Which of 10 films that contain tellurium reaches an electron affinity of 4.189 eV, within 0.040 eV? To answer this, I computed the electron affinity of one candidate at a time with PBEsol in VASP. Table 1 lists the band gap of each candidate, taken from earlier calculations.

```
candidate,crystal structure,film,band gap (eV)
GeTe(001),rock salt,6.4 Å,0.4
MgCd3Te4(11-20),R3m,4.6 Å,2.2
MgCd2Te2Se(11-20),P3m1,8.9 Å,1.7
CdHgTeS(11-20),R3m,4.4 Å,1.6
YCuTe2(11-20),P3m1,4.3 Å,1.5
Ge3TeSeS(11-20),P3m1,5.9 Å,0.5
Cd4TeSeS2(010),Cm,10.7 Å,1.4
Cd2TeSe(100),P4/nmm,8.3 Å,0.9
TeO2(001),P4_12_12,7.4 Å,3.3
Zn2TeSe(100),Pmn2_1,8.3 Å,2.1
```

For films that contain tellurium, previous results indicate that the electron affinity is mostly smaller when the band gap is larger. This guided my selection.

My first calculation was for TeO2(001), giving 2.901 eV. Since the result is below the target, the next candidate was Cd2TeSe(100), with a smaller band gap of 0.9 eV. This gave 3.885 eV. The value falls short of the target. I therefore chose a candidate with a smaller band gap, namely GeTe(001) (0.4 eV), and obtained 4.297 eV. A straight line through the last two results puts the target at a band gap of about 0.5 eV. Of the remaining candidates, Ge3TeSeS(11-20) comes closest, at 0.5 eV, and it gave 4.188 eV. This crystal is therefore the one I was looking for.